Which of 9 crystals of space group Imm2 had a band gap of 0.6 eV, within 0.1 eV? The band gap was calculated for one candidate at a time with PW91 in GPAW. The mean atomic mass was already known for every candidate, as the table below lists.

```
candidate,mean atomic mass (u)
AlGaInP3,50.7
TaNbP2,84.0
Ga3As2P,65.0
Si2Ge,42.9
TaNbN2,75.5
Al2GaP3,36.1
AlGaInAs3,72.7
In3As2N,84.7
TaNbSb2,129.3
```

This rule held for crystals of space group Imm2 in earlier results: those with a higher mean atomic mass mostly had a smaller band gap. It shaped the order of the search.

1. The calculation for AlGaInP3, the first candidate, gave 1.3 eV.
2. The value was too high, pointing to a higher mean atomic mass. The next candidate, TaNbP2 with 84.0 u, gave 0.0 eV.
3. A straight line through the last two results put the target at a mean atomic mass of about 68.6 u. Of the remaining candidates, Ga3As2P came nearest, with 65.0 u, and it gave 0.5 eV.

With that result, the search had found its crystal after three runs.